To find the pressure at which Rb3SbBr6 (Fm-3m) has a band gap of 2.58 eV (within 0.01 eV), calculations were run with PBEsol+D3(BJ) using GPAW 26.7.0. Structural relaxation was done beforehand with r2SCAN, and the values here were calculated on those structures. The settings covered by the runs are 0, 1.5, 3 and 6 GPa. No other settings can be checked with this data.

A first run is made at 3 GPa. It gives 2.68 eV. The value is above the target, and a single run does not show the direction to take. A second run at 1.5 GPa gives 2.73 eV.

A straight line through the last two runs reaches the target at about 6.0 GPa. The nearest available setting is 6 GPa, which gives 2.58 eV. Since this falls within the tolerance, the search is complete.